### Finding the biaxial strain in the (001) plane at which NaVO3 (C2/c) reaches a chosen mean nearest-neighbour distance

Using VASP 6.6.1 with PBE, several runs were made to find the biaxial strain in the (001) plane at which NaVO3 (C2/c) has a mean nearest-neighbour distance of 1.832 Å, allowing a difference of 0.001 Å. Only a fixed set of settings is available for the runs, namely -2, -1, 0, +1 and +2 %.

Starting at +2 %, the calculated value is 1.837 Å.

Because stretching a crystal usually moves its atoms apart, and the value at this point is too high, it makes sense to move to 0 %. This run gave 1.832 Å. This result is close enough to the target of 1.832 Å, and the search stops after two runs.